This search asks which of 10 crystals that contain germanium reaches an effective hole mass of 0.46 mₑ, within 0.03 mₑ. We use GLLB-SC in GPAW 26.7.0 and calculate one candidate at a time. Before these calculations, the structures had been relaxed with another method, PBEsol.

Before starting, it helps to look at the band gap of the candidates, which earlier calculations have already provided.

| candidate | structure | band gap (eV) |
|---|---|---|
| GePbBi2Te5 | P1 | 0.718 |
| Si9Ge | I-4 | 1.014 |
| Si3Ge2SnN8 | C2/m | 2.855 |
| CdGePbTe4 | I-4 | 0.570 |
| Ge2SnPbBi4Te10 | P1 | 0.444 |
| Ge2SiN4 | R3m | 3.732 |
| Si3GeO8 | C2 | 8.302 |
| Ge2SnC3 | Cm | 2.388 |
| GeSnSe4 | I-4 | 2.289 |
| Ti2Pt2SiGe | R3m | 1.480 |

For crystals that contain germanium, earlier results show that the band gap and the effective hole mass mostly rise together, so that a larger band gap goes with a larger effective hole mass. We used this trend to pick the next candidate.

Our first choice is Si3Ge2SnN8, with a calculated effective hole mass of 0.76 mₑ. This is too high, so we next take a crystal with a smaller band gap: GeSnSe4, whose band gap is 2.289 eV. It gives 0.44 mₑ. This is the crystal we were looking for, so the search ends here after two runs.